In this example, the strain along [0001] under uniaxial stress is sought at which the mean nearest-neighbour distance of MoN (NiAs type) reaches 2.1608 Å, within 0.0007 Å. The question is answered by calculations with PBEsol in GPAW. Runs are restricted to a fixed set of settings, namely 0, +0.75, +1.5 and +2.25 %.

A value of 2.1706 Å is found in the first run, which is made at +2.25 %.

So far the result is too high. It is known that stretching a crystal usually moves its atoms apart. Accordingly, +1.5 % is tried next, and 2.1657 Å is obtained.

A linear estimate from the last two runs puts the target at about +0.75 %. Since the nearest setting that can be used is +0.75 %, the next run is made there. It gives 2.1611 Å.

The required accuracy has been reached, and the search is finished with three runs.